At which pressure does the lattice parameter c of Ga2NCl (P-6m2) come to 16.113 Å, within 0.100 Å? This question is answered here with rev-vdW-DF2 calculations in VASP 6.6.1. Only the settings 0, 2, 4 and 8 GPa were available for the runs.

At 0 GPa, the first calculation gives 17.770 Å. It is known that pressure usually shortens the lattice parameters. As the current value was too high, this pointed towards 2 GPa, and that run returned 16.676 Å.

Because the last step was in the right direction but too small, 8 GPa was tried next, further along, and it gives 15.226 Å. The last two runs give a straight line that meets the target at roughly 4.3 GPa, and the run at the closest available setting, 4 GPa, gives 16.057 Å. That is within the tolerance, so this run concluded the search.